### Effect of biaxial strain in the (001) plane on the mean nearest-neighbour distance of TiCu (P4/nmm), with a target value in view

At which biaxial strain in the (001) plane does the mean nearest-neighbour distance of TiCu (P4/nmm) reach 2.64 Å, within 0.01 Å? I answer this with PET-OMat-S calculations in UPET. The settings I can compute are limited to 0, +1, +2 and +3 %.

At +1 %, the result is 2.61 Å. Result so far: too low. It is known that stretching a crystal usually moves its atoms apart, which points to +3 %. That run gives 2.64 Å. That is within the tolerance, so the search ends here.